Finding the biaxial strain in the (001) plane that sets the mean nearest-neighbour distance of FeCo (CsCl type)

We wish to know the biaxial strain in the (001) plane at which the mean nearest-neighbour distance of FeCo (CsCl type) comes to 2.4281 Å, give or take 0.0007 Å. Calculations with PBEsol, carried out in GPAW, will settle the question. Runs are available at -3, -2, -1 and 0 % only, so the answer must be sought among these settings.

The opening run is made at 0 %, and it returns 2.4344 Å.

As the current value is too high and stretching a crystal usually moves its atoms apart, the search moves to -1 %. This gives 2.4280 Å.

This meets the target of 2.4281 Å within the tolerance, and the search ends after two runs.